Target: a mean nearest-neighbour distance of 2.683 Å, give or take 0.030 Å. Candidates: 9 crystals of space group Pmn2_1. Method: PBEsol in VASP, one crystal per run. The mean atomic mass of every candidate is already known:

| candidate | mean atomic mass (u) |
|---|---|
| Zr2SiGe | 71 |
| Zr2AlP | 60 |
| CoPdSi2 | 55 |
| Ti2CoAuGe2 | 83 |
| InCuAu2Sn4 | 131 |
| ZrNiSi2 | 52 |
| TiCoGe2 | 63 |
| HfAlN | 73 |
| GePbO4 | 57 |

In earlier results for crystals of space group Pmn2_1, mean atomic mass and mean nearest-neighbour distance mostly rise together: a higher mean atomic mass, a larger mean nearest-neighbour distance. That tells us where to look.

We start with HfAlN, which gives 2.074 Å. The result is below the target, so we move to a higher mean atomic mass. InCuAu2Sn4 has 131 u and gives 2.730 Å. Too high, so we go to a lower mean atomic mass: Ti2CoAuGe2 (83 u), which gives 2.468 Å. So this is where the search stops. Going by the results so far and the rule we used to pick candidates, the crystal we want should have a mean atomic mass between 83 u and 131 u. None of the untried candidates falls in that range. The closest we got was InCuAu2Sn4's, at 2.730 Å.